For TiAlCoAg (P4mm), the question is which biaxial strain in the (001) plane yields a volume per atom of 13.75 Å³ within 0.01 Å³. Calculations with PBEsol, carried out in Quantum ESPRESSO, provide the answer. No settings other than -3.6, -2.4, -1.2 and 0 % were considered in the runs.

At 0 %, the initial run returns 14.01 Å³. The current value is too high, and the physics offers a clear guide here: stretching a crystal usually gives it more volume. Following this, the search turns to -2.4 %, where the value is 13.84 Å³. A straight line through the last two runs reaches the target at about -3.7 %. The nearest available setting is -3.6 %, which gives 13.75 Å³. With the result now inside the tolerance, the search ends. It required three runs in all.